We want to find the thickness of a film with (11-20) faces at which GeTe (R3m) attains a minimum direct gap of 0.682 eV, to within 0.020 eV. This is done with a series of calculations using PBE in PySCF. It should be kept in mind that the geometries come from a prior relaxation with PBEsol. A run is possible at each of 4.2, 10.4, 16.6 and 22.9 Å, and these are the only settings we can use.

The first run, at 22.9 Å, gives 0.377 eV.

With the first setting at the end of the range giving a value that is too low, there is only one direction left in which to look. The search therefore continues with 16.6 Å, which yields 0.604 eV.

The direction was correct but the step not large enough, so we continue to 10.4 Å, which gives 0.632 eV.

The last step went the right way but not far enough, so the next run is at 4.2 Å, further on. It gives 0.678 eV.

That is within the tolerance around the target of 0.682 eV, which brings the search to an end.

The runs described above are gathered in the table that follows, arranged in the order in which they were performed.

| thickness (Å) | minimum direct gap (eV) |
|---|---|
| 22.9 | 0.377 |
| 16.6 | 0.604 |
| 10.4 | 0.632 |
| 4.2 | 0.678 |